The question here is at which biaxial strain in the (11-20) plane the volume per atom of GeSn2Te3 (P-3m1) reaches 30.75 Å³, within 0.08 Å³. We answer it with PET-MAD-S 1.6 calculations in UPET 0.3.1. The settings we can run are -2, -1, 0, +1 and +2 %, and those are the only ones available to us.

First we try +2 %. The result is 31.34 Å³.

The result is too high. It helps to recall that stretching a crystal usually gives it more volume. Following that, we try +1 %, which gives 30.93 Å³.

The direction was right, the step was too small. So we continue to 0 % and get 30.52 Å³.

The target lies between the results for 0 % and +1 %, which are neighbouring settings, but neither result is within the tolerance. The closest is +1 %, with 30.93 Å³. A straight line between the two results reaches 30.75 Å³ at about +0.6 %.